Tuning the mean nearest-neighbour distance of LiCoO2 (R-3m) through the share of Li replaced by Na

Which share of Li replaced by Na brings the mean nearest-neighbour distance of LiCoO2 (R-3m) to 2.0002 Å, within 0.0070 Å? PBE calculations in GPAW give the answer. We can run at 0, 33.3, 66.7 and 100 % only.

Starting at 66.7 % gives 2.0229 Å. The result is too high. To find the direction, a second run is made at 0 %, which gives 1.9835 Å. Drawing a straight line through the last two results puts the target near 28 %. The closest available setting is 33.3 %, which gives 1.9863 Å. The search ends without a match. Of 33.3 % and 66.7 %, whose results enclose the target 2.0002 Å, 33.3 % is closer with 1.9863 Å, but still outside tolerance. A linear estimate places the target at about 46 %.

The runs described above are listed below in the order they were made.

```
share replaced (%)  mean nearest-neighbour distance (Å)
66.7                                             2.0229
0                                                1.9835
33.3                                             1.9863
```